### Candidates among crystals that contain hafnium for a required refractive index

A refractive index of 2.484, to within 0.030, is sought among 9 crystals that contain hafnium. One candidate at a time is calculated with PBE in VASP.

The minimum direct gap of each candidate is known from earlier calculations and is listed in the following table.

```
candidate  structure  minimum direct gap (eV)
HfO2        P4_2/nmc                     4.76
HfO2        fluorite                     3.80
HfSi3O8           P2                     4.76
SrHf2PbO6       P4mm                     3.46
ZrHf3O8        P-43m                     4.37
BaHfAl2O6     P4/mmm                     2.53
HfTiO4        I4_1md                     2.43
HfTiO4         F-43m                     4.00
Li2HfF6        P-31m                     7.59
```

The choice is guided by earlier results for crystals that contain hafnium, in which the refractive index is mostly lower where the minimum direct gap is larger. For HfO2 (fluorite), the first candidate, a refractive index of 2.291 is calculated. Too low a value calls for a smaller minimum direct gap, and BaHfAl2O6, with 2.53 eV, is calculated next, yielding 2.269. The result for BaHfAl2O6 moved away from the target, contrary to the rule of thumb, so the minimum direct gap is evidently not the only factor. The search is continued. As the value lies below the target, HfTiO4 (I4_1md) is selected, having a smaller minimum direct gap of 2.43 eV. It gives 2.474. The search is ended here, since this crystal is the one sought. It was found after three runs.